We search for the strain along [0001] under uniaxial stress that brings the volume per atom of BiSbTe2Se (R3m) to 32.1 Å³, with a tolerance of 0.1 Å³. Each run uses PET-MAD-S 1.6+D3(BJ) in UPET. The calculations can be set up for the following settings and no others: -2.4, -1.2, 0, +1.2 and +2.4 %.

Starting at 0 % gives 31.7 Å³. The value so far is too low. Since stretching a crystal usually gives it more volume, the next run uses +2.4 %. It gives 32.2 Å³. The value is close enough to the target, so the search ends after two runs.